# Looking among crystals of two elements for a given mean nearest-neighbour distance

Target: a mean nearest-neighbour distance of 2.5674 Å (tolerance 0.0400 Å) among 17 crystals of two elements. I run LDA in the unnamed code on one candidate after another.

The candidates with their known mean atomic mass:

```json
[
  {"candidate": "CoGe", "structure": "P2_13", "mean atomic mass (u)": 65.8},
  {"candidate": "MnO2", "structure": "Pnma", "mean atomic mass (u)": 29.0},
  {"candidate": "TeSe2", "structure": "C2", "mean atomic mass (u)": 95.2},
  {"candidate": "TiO2", "structure": "rutile", "mean atomic mass (u)": 26.6},
  {"candidate": "HgTe", "structure": "P6_3/mmc", "mean atomic mass (u)": 164.1},
  {"candidate": "SrAu5", "structure": "P6/mmm", "mean atomic mass (u)": 178.7},
  {"candidate": "Zn2Si", "structure": "antifluorite", "mean atomic mass (u)": 52.9},
  {"candidate": "CoGe", "structure": "NiAs type", "mean atomic mass (u)": 65.8},
  {"candidate": "SiO2", "structure": "P6_3/mmc", "mean atomic mass (u)": 20.0},
  {"candidate": "YRh", "structure": "CsCl type", "mean atomic mass (u)": 95.9},
  {"candidate": "AlP", "structure": "zinc blende", "mean atomic mass (u)": 29.0},
  {"candidate": "MoC", "structure": "WC type", "mean atomic mass (u)": 54.0},
  {"candidate": "Mn4N", "structure": "Pm-3m", "mean atomic mass (u)": 46.8},
  {"candidate": "FeN", "structure": "zinc blende", "mean atomic mass (u)": 34.9},
  {"candidate": "NbSe", "structure": "NiAs type", "mean atomic mass (u)": 85.9},
  {"candidate": "ScRh", "structure": "CsCl type", "mean atomic mass (u)": 73.9},
  {"candidate": "In4Se3", "structure": "Pnnm", "mean atomic mass (u)": 99.5}
]
```

Earlier results for crystals of two elements show that those with a higher mean atomic mass mostly have a larger mean nearest-neighbour distance. I use this to choose the next candidate.

First candidate: AlP. Its mean nearest-neighbour distance comes out as 2.3529 Å. Since the value is too low, I pick MoC, whose mean atomic mass is higher at 54.0 u. Result: 2.1697 Å. The result for MoC moved away from the target, against the rule of thumb, so mean atomic mass is not all that counts. I carry on. Since the value is too low, I pick In4Se3, whose mean atomic mass is higher at 99.5 u. Result: 2.6924 Å. A straight line through the last two results puts the target at a mean atomic mass of about 88.6 u. Of the candidates left, NbSe is nearest (85.9 u), and it gives 2.6024 Å. That is the one. I stop here.